Using UPET and PET-OMAD-S, a series of runs was performed on HfTi2CN2 (P3m1) to locate the strain along [0001] under uniaxial stress at which its mean nearest-neighbour distance equals 2.1530 Å within 0.0005 Å. The available settings are limited to 0, +1, +2 and +3 %.

At +2 %, the initial calculation yields 2.1592 Å.

So far the value is too high. It is known that stretching a crystal usually moves its atoms apart. The search therefore continues with 0 %, and the result is 2.1532 Å.

As this lies within the tolerance around the target value, 2.1530 Å, the search stops here after two runs.